# Searching crystals of space group P4/mmm that contain chlorine for a target mean nearest-neighbour distance

This record asks which of 11 crystals of space group P4/mmm that contain chlorine has a mean nearest-neighbour distance of 2.7720 Å, to within 0.0200 Å. The mean nearest-neighbour distance is calculated for one candidate at a time with r2SCAN in GPAW. The mean atomic mass of each candidate is already known and is listed below.

```
candidate  mean atomic mass (u)
K2SnPbCl6                    62
CsPbBrCl2                    98
CsPbBr2Cl                   107
CsSnBrCl2                    80
CsPbICl2                    108
K2PtCl4                      59
K2PdCl4                      47
Li2BrCl                      32
BiCl2F                       75
NaAuCl2                      73
NaAgCl2                      50
```

The choice was guided by earlier results for crystals of space group P4/mmm that contain chlorine: where the mean atomic mass is higher, the mean nearest-neighbour distance is mostly larger as well.

The search begins with K2PtCl4, whose mean nearest-neighbour distance comes out at 2.5752 Å. As the result falls short of the target, the next candidate has a higher mean atomic mass. CsSnBrCl2 (80 u) yields 3.0416 Å. Draw a straight line through the last two results. It reaches the target near a mean atomic mass of 68 u. The closest remaining candidate is NaAuCl2 (73 u), and it gives 2.7709 Å. The search ends with this crystal, whose result is within the tolerance.